The aim is to find the share of Sn replaced by Si at which the mean nearest-neighbour distance of GeSn (zinc blende) reaches 2.4739 Å, within 0.0100 Å. This is determined by calculations with PBE in the unnamed plane-wave code. Calculations are available only at the following settings: 0, 25, 50, 75 and 100 %.

A first calculation at 0 % gives 2.6917 Å. The first run used the extreme setting at one end of the available range, and its value was already too high. Only settings on one side of it could therefore bring the value down, and the next run used 50 %, which gave 2.5157 Å. Moving further in the same direction, the next run at 75 % gives 2.4720 Å, since the last step was not sufficient. This lies within the tolerance of the target value, and the search ends here.

The following table summarizes every run described in the text, in the sequence in which it was performed.

```
share replaced (%)  mean nearest-neighbour distance (Å)
0                                                2.6917
50                                               2.5157
75                                               2.4720
```